ZnO (wurtzite): solving for the pressure at a wanted maximum zone-centre phonon frequency without LO shift

For ZnO (wurtzite), I searched for the pressure that gives a maximum zone-centre phonon frequency without LO shift of 556 cm⁻¹ within 2 cm⁻¹, using PBEsol in VASP. Only 0, 2.5, 5 and 7.5 GPa can be run, and nothing in between.

At 0 GPa the result is 532 cm⁻¹. Result of the first run is too low, and it was taken at the outermost setting. The search therefore continues on the only side left, with 5 GPa, giving 556 cm⁻¹. That is close enough to 556 cm⁻¹ to be within the tolerance, so no further runs are needed.